# Search for the biaxial strain in the (0001) plane that yields a target minimum direct gap in LiAlS2 (P3m1)

This search addresses the biaxial strain in the (0001) plane at which LiAlS2 (P3m1) attains a minimum direct gap of 2.418 eV (tolerance 0.020 eV), using VASP at the HSE06 level. The geometries used here were obtained from an earlier relaxation with PBEsol. Only the settings -3, -1.5, 0, +1.5 and +3 % were accessible to the calculations.

A value of 2.542 eV results from the initial calculation at +1.5 %.

This exceeds the target, and with only one run available the direction of change is unknown. A run at -1.5 % gives 2.772 eV.

Linear estimation based on the last two runs gives a setting of about +3.1 %. The run at +3 %, the closest available, results in 2.412 eV.

This result is within the tolerance, so the search was concluded.